Pressure required for a target mean nearest-neighbour distance in Si5Ge3 (Cm)

Si5Ge3 (Cm): the pressure is sought at which the mean nearest-neighbour distance equals 2.345 Å within 0.003 Å. Runs use LDA in GPAW. The available settings are limited to 0, 2, 4, 6 and 8 GPa.

The first run, at 0 GPa, gives 2.360 Å. Pressure usually brings the atoms closer together. With the value too high, the next run uses 2 GPa and gives 2.344 Å. This meets the target of 2.345 Å within tolerance, so no further runs are needed. By interpolation, the value 2.345 Å is reached at about 1.87 GPa.